Target: a volume per atom of 22.1 Å³ ± 0.1 Å³ for Li2Te (antifluorite). Runs with r2SCAN+D3(BJ) in GPAW vary the pressure until the target is met. Runs are possible only at 0, 0.5, 1 and 1.5 GPa.

The first run, at 1.5 GPa, gives 21.4 Å³. With the value too low, the search turns to 1 GPa, because pressure lowers the volume per atom. The run gives 21.7 Å³. A straight line through the last two runs reaches the target near 0.33 GPa. The nearest available setting is 0.5 GPa, which gives 22.1 Å³. With this result inside the tolerance, the search ends. It takes three runs in all.